Searching crystals of space group R-3m for a target maximum zone-centre phonon frequency without LO shift

Among 10 crystals of space group R-3m, one with a maximum zone-centre phonon frequency without LO shift of 172.4 cm⁻¹ (tolerance 20.0 cm⁻¹) is wanted. Candidates are calculated singly with PET-MAD-S 1.6 in UPET.

The table below lists the known mean atomic mass for every candidate.

| candidate | mean atomic mass (u) |
|---|---|
| Hf5C2N3 | 95.8 |
| NaLuS2 | 65.5 |
| ZrMoSi2 | 60.8 |
| ScTiN2 | 30.2 |
| HfZn2AuPd4 | 116.5 |
| Ag2BrF | 78.7 |
| ZrHf4N5 | 87.5 |
| ScVN2 | 31.0 |
| Li4BrN | 20.3 |
| MgSiAs2 | 50.6 |

In earlier results for crystals of space group R-3m, the maximum zone-centre phonon frequency without LO shift is mostly lower where the mean atomic mass is higher. The search relies on this within these crystals.

For MgSiAs2, the first candidate, the calculated maximum zone-centre phonon frequency without LO shift is 316.7 cm⁻¹.

Above the target, so the search turns to a higher mean atomic mass. Ag2BrF, at 78.7 u, yields 167.5 cm⁻¹.

This crystal matches the target of 172.4 cm⁻¹, and the search ends after two runs.